**Share of Zr replaced by Hf as a control of the band gap in ZrO2 (P2_1/c)**

At which share of Zr replaced by Hf does the band gap of ZrO2 (P2_1/c) come to 3.73 eV, within 0.02 eV? We answer this with PBEsol calculations in VASP. Calculations are available only at 0, 25, 50, 75 and 100 %.

The first run, at 100 %, gives 3.96 eV.

Because the first run, at the end of the range, produced a value above the target, the search continued on the only side left. The run at 50 % gave 3.74 eV.

The target of 3.73 eV is thus met within the tolerance, and the search stops here.